ZrTiPb2O6 (Pmm2): the pressure that gives a wanted lattice parameter c

At which pressure does the lattice parameter c of ZrTiPb2O6 (Pmm2) reach 4.16 Å, within 0.02 Å? Calculations with PET-OMat-S in UPET answer this. No setting other than 0, 5, 10 and 15 GPa can be run.

At 0 GPa, the starting value is 4.45 Å.

10 GPa is run next, because the value is too high and pressure usually shortens the lattice parameters. It gives 4.15 Å.

That is within tolerance, so no further run is needed. The search took two runs.

Exactly 4.16 Å would follow at roughly 9.67 GPa, interpolated between runs.